The question is at what biaxial strain in the (10-10) plane the band gap of AlN (wurtzite) equals 4.340 eV, give or take 0.007 eV. Each run is a PBEsol+D3(BJ) calculation in GPAW. The available settings are -3.6, -2.4, -1.2 and 0 %, and no others.

Run one is at 0 % and yields 4.198 eV.

Too low on the first run, at the edge of the range. Only one direction is left to search. With −1.2 %, the result is 4.271 eV.

A linear estimate from the last two points puts the target near −2.3 %. We run the closest available setting, −2.4 %, and get 4.325 eV.

The direction is right but the step was too short. Going further, to −3.6 %, gives 4.358 eV.

The search ends without a match. The target of 4.340 eV falls between the results for −3.6 % and −2.4 %, two neighbouring settings, and neither result is close enough. −2.4 % comes nearest with 4.325 eV. Interpolating linearly puts the target at about −2.9 %.

Below is a summary of the runs, in the sequence they were carried out.

<table>
<tr><th>strain (%)</th><th>band gap (eV)</th></tr>
<tr><td>0</td><td>4.198</td></tr>
<tr><td>−1.2</td><td>4.271</td></tr>
<tr><td>−2.4</td><td>4.325</td></tr>
<tr><td>−3.6</td><td>4.358</td></tr>
</table>